Question: at which strain along [1-100] under uniaxial stress does the band gap of SnS2 (R-3m) reach 0.708 eV, within 0.020 eV? Calculations with optB88-vdW in SIESTA 5.4.2 answer it. Calculations can be done at 0, +1.5, +3 and +4.5 % and at no other settings.

First run at 0 %: 0.879 eV. Because the first run already sits at the end of the available range and its result is too high, the search continues on the one remaining side with +3 %, which yields 0.660 eV. Since the results at 0 % and +3 % bracket the target, +1.5 % is tried next and gives 0.769 eV. Between the neighbouring settings +1.5 % and +3 % the result crosses the target 0.708 eV, yet both miss the tolerance. +3 % is the closest, at 0.660 eV, and a straight line between the two results meets the target at roughly +2.3 %.